The search concerns GaAlN2 (P4/mmm): which thickness of a film with (110) faces gives an electron affinity of 4.081 eV, within 0.004 eV? It is carried out with LDA in SIESTA. Relaxation of the structures was done earlier, with PBEsol, a different method. Only the settings 6.2, 10.3, 14.5 and 18.6 Å can be used for runs.

First, 10.3 Å is tried, giving 4.146 eV. The result exceeds the target. To learn the direction, a second run is made at 6.2 Å. It gives 4.334 eV. Wrong direction. The next run is made at 14.5 Å, on the opposite side, and gives 4.094 eV. The direction was right, the step too short. The next run, at 18.6 Å, gives 4.083 eV. At 18.6 Å the result, 4.083 eV, meets the target. The search stops here.